Which of 10 crystals of three elements has a band gap of 2.239 eV, within 0.100 eV? We calculate the band gap candidate by candidate with r2SCAN+D3(BJ) in the unnamed plane-wave code. Before the search starts, we list the mean nearest-neighbour distance of each candidate from earlier calculations.

```
candidate         mean nearest-neighbour distance (Å)
Sr2SnO4 (Cmce)                                 2.1472
HfSnS4 (P2/m)                                  2.5438
Sc2ZnO4 (spinel)                               2.0385
In3As2P (Pmm2)                                 2.5857
Si2GeO6 (C222)                                 1.6199
Nb2As3P (Cm)                                   2.5723
MgZn2Te3 (Imm2)                                2.6553
Ge2As2O (Cmc2_1)                               2.0551
CdSnO2 (Pm)                                    2.1335
YSc4N5 (C2/m)                                  2.2223
```

Among crystals of three elements, a larger mean nearest-neighbour distance has mostly gone together with a smaller band gap in earlier results, and the search makes use of this.

The first candidate is Si2GeO6, and its band gap comes out as 5.447 eV. This is too high, so we take a crystal with a larger mean nearest-neighbour distance next: Sr2SnO4, whose mean nearest-neighbour distance is 2.1472 Å. It gives 3.760 eV. A straight line through the last two results puts the target at a mean nearest-neighbour distance of about 2.6226 Å. Among the remaining candidates MgZn2Te3 comes nearest (2.6553 Å), and it gives 2.200 eV. This crystal matches the target of 2.239 eV, and the search stops after three runs.